This search asks which thickness of a film with (110) faces gives Al5CoNi4 (P4/m) a work function of 4.283 eV, within 0.005 eV. The calculations are done with PBE in the unnamed plane-wave code. Runs can be done at 4.6, 9.1, 13.7 and 18.3 Å, but not at any setting in between or beyond.

Our starting point is 4.6 Å, which gives 4.362 eV. The first run used the setting at one end of the range, and its value came out too high. That leaves only settings on one side, so the next run uses 13.7 Å. It gives 4.258 eV. The runs at 4.6 Å and 13.7 Å fall on either side of the target. A run at 9.1 Å, in between, gives 4.282 eV. The run at 9.1 Å gives 4.282 eV, which meets the target, so we stop after three runs.

The table below lists every run described above, in the order in which they were made.

| thickness (Å) | work function (eV) |
|---|---|
| 4.6 | 4.362 |
| 13.7 | 4.258 |
| 9.1 | 4.282 |